Target: volume per atom of CdZnS2 (P-4m2) equal to 22.781 Å³, tolerance 0.030 Å³. Variable: biaxial strain in the (001) plane. Method: PBE+D3(BJ). Program: SIESTA 5.4.2. Runs are available only at the following settings: -2.4, -1.2, 0, +1.2 and +2.4 %.

Starting at 0 %, the result is 22.544 Å³. As stretching a crystal usually gives it more volume, a value that is too low indicates on which side to continue. The next run uses +1.2 % and yields 22.703 Å³. The target has not yet been reached in the direction of the last step, so the setting is moved further, to +2.4 %. Result: 22.843 Å³. Result of the search: no suitable setting. The target value 22.781 Å³ lies between the results for the neighbouring settings +1.2 % and +2.4 %. Of these, +2.4 % is closer, at 22.843 Å³. Interpolating linearly between them places the target near +1.9 %.